**Screening crystals that contain gallium by Young's modulus**

Which of 8 crystals that contain gallium has a Young's modulus of 72.6 GPa, to within 4.0 GPa? The Young's modulus is calculated for one candidate at a time, with PBE+rVV10L in VASP 6.6.1. For each candidate the mean nearest-neighbour distance is known from earlier work, and the values are shown below.

```
candidate           mean nearest-neighbour distance (Å)
GaSb (zinc blende)                                 2.68
GaAs (zinc blende)                                 2.48
Sc3GaGe (Pm-3m)                                    2.71
Sc3GaC (Pm-3m)                                     2.42
GaN (zinc blende)                                  1.96
Ga2AsP (P-4m2)                                     2.41
Sc3GaSi (Pm-3m)                                    2.68
GaP (zinc blende)                                  2.37
```

Previous work on crystals that contain gallium shows that a larger mean nearest-neighbour distance mostly comes with a lower Young's modulus, which gives us a sensible order in which to try the candidates.

For GaN, the first candidate, the calculated Young's modulus is 258.0 GPa. Too high. A larger mean nearest-neighbour distance should help, so GaSb is next, with a mean nearest-neighbour distance of 2.68 Å. It gives 70.4 GPa. This crystal meets the requirement, so no further candidates need to be checked.